LaRhGe3 (I4mm): locating the biaxial strain in the (110) plane that yields a chosen in-plane stress

The aim is to find the biaxial strain in the (110) plane that brings the in-plane stress of LaRhGe3 (I4mm) to -3.86 GPa, within a tolerance of 0.40 GPa. The calculations are carried out with MACE-MPA-0 in MACE. Only the settings -2.4, -1.2, +1.2 and +2.4 % were available for the calculations.

The initial run at +2.4 % returned 3.62 GPa. It is known that more stretching needs more tensile stress. As the present value is too high, the search moved to -1.2 %, which gave -1.94 GPa. According to a linear estimate based on the last two runs, the target lies at about -2.4 %. The nearest possible setting is -2.4 %, and it gave -3.98 GPa. The result agrees with the target of -3.86 GPa within the tolerance, so no further runs are needed. The search took three runs.

All runs mentioned so far are summarised below, in the order they were made.

```
strain (%)  in-plane stress (GPa)
2.4                          3.62
-1.2                        -1.94
-2.4                        -3.98
```